Here are 14 crystals of two elements. We want one whose electronic permittivity comes to 6.31, within 0.30. Candidates are calculated one after another with r2SCAN in the unnamed plane-wave code.

Each candidate's band gap is already known from past calculations. The table gathers them in one place.

```
candidate     structure  band gap (eV)
Si3N4            P6_3/m            5.0
SiGe        zinc blende            0.8
SiO2             P3_221            6.6
Si3N4             Fd-3m            4.0
CaF2               Pnma            8.7
MgS              P6_3mc            4.1
MgH2             rutile            4.4
SiO2              I-42d            6.6
TiO2               C2/m            3.2
TiO2             P6_222            3.9
InSe               Pnnm            1.3
BaF2               Pnma            7.7
In2O3              R-3c            1.8
Li2Se      antifluorite            3.5
```

In earlier results for crystals of two elements, those with a larger band gap mostly had a lower electronic permittivity. This rule shapes which candidate comes next.

We start with SiO2 (P3_221). The calculation gives 2.38. The result falls short. We turn to a crystal with a smaller band gap: Li2Se, at 3.5 eV. Its result is 4.00. The result is too low. The next pick is In2O3, with a smaller band gap of 1.8 eV. It returns 4.47. This is below the target. A candidate with a smaller band gap should help, and SiGe has one, at 0.8 eV. Its result is 12.95. A linear estimate from the last two results points to a band gap near 1.6 eV. The closest remaining candidate is InSe, with 1.3 eV. Its result is 9.73. The search ends here without a match. Judging by the results so far and the rule that guided the search, the wanted crystal should have a band gap between 1.3 eV and 1.8 eV. None of the untried candidates falls in that range. The closest result came from In2O3, with 4.47.